The aim was to find the share of As replaced by P for which the longitudinal speed of sound of LiZnAs (half-Heusler) equals 5.323 km/s to within 0.060 km/s. To this end, r2SCAN calculations were run with the unnamed code. No runs can be carried out except at 0, 25, 50, 75 and 100 %.

The starting point was 50 %, for which 5.620 km/s was found. The first value lies above the target. To establish which way to proceed, a second run was carried out at 100 %. The result was 6.293 km/s. The last two results, joined by a straight line, place the target at about 28 %. At 25 %, the nearest setting available, 5.347 km/s was obtained. The tolerance is met, and the search is concluded with three runs in total.